Among 12 crystals of two elements we look for a crystal whose density is 9.3 g/cm³ to within 0.3 g/cm³. Each candidate is calculated separately with PBE, using Quantum ESPRESSO. The following table gives the known mean atomic mass of every candidate.

```
candidate           mean atomic mass (u)
Zr3S (P6_322)                         76
TaRu3 (Cu3Au type)                   121
RhRu (R-3m)                          102
NiSi (P2_13)                          43
BiF3 (Fm-3m)                          66
Ni3Sb (Fm-3m)                         74
Li2Pt (P6/mmm)                        70
Ti2O3 (R-3m)                          29
CoCu3 (R-3m)                          62
WN2 (Fd-3m)                           71
FeNi7 (Fm-3m)                         58
TiW (Cmmm)                           116
```

Earlier results for crystals of two elements show that those with a higher mean atomic mass mostly have a higher density. This guides the choice of candidates.

1. The first candidate is FeNi7. Its density comes out as 8.8 g/cm³.
2. The result is below the target. The next candidate should have a higher mean atomic mass, and CoCu3 (mean atomic mass 62 u) gives 8.9 g/cm³.
3. A candidate with a higher mean atomic mass should bring the value up. The next one is BiF3, whose mean atomic mass is 66 u, and it gives 9.1 g/cm³.

Since this value is within the tolerance of the target, the crystal is the one sought, found after three runs.